## Finding the pressure that gives TaAlCoRu (P4mm) a chosen lattice parameter c

We look for the pressure at which the lattice parameter c of TaAlCoRu (P4mm) reaches 5.7644 Å, within 0.0020 Å, using PBEsol in the unnamed plane-wave code. We can run at 0, 2, 4 and 6 GPa only.

We start at 0 GPa and obtain 5.7942 Å. It is known that pressure usually shortens the lattice parameters. As the current value is too high, the search moves to 2 GPa and obtains 5.7782 Å. Drawing a straight line through the last two points puts the target near 3.7 GPa. We run the closest available setting, 4 GPa, and get 5.7634 Å. Since this falls within the tolerance, no further run is needed.